Finding the pressure at which Ti2GeC (P6_3/mmc) reaches a chosen mean nearest-neighbour distance

For Ti2GeC (P6_3/mmc), the task is to find the pressure at which the mean nearest-neighbour distance comes to 2.228 Å, give or take 0.002 Å. The runs were done with PBEsol in Quantum ESPRESSO 7.5. Since the calculations can only be done at 0, 3, 6, 9 and 12 GPa, the question really comes down to which of these settings gets closest.

A first run at 0 GPa gives 2.259 Å.

The current result is too high, and pressure usually brings the atoms closer together. Putting those two together, the next setting to try was 3 GPa. It gave 2.247 Å.

From the last two runs, a linear estimate gives about 7.7 GPa. Taking the nearest available setting, 9 GPa, the result is 2.227 Å.

This result is within the tolerance, which ends the search.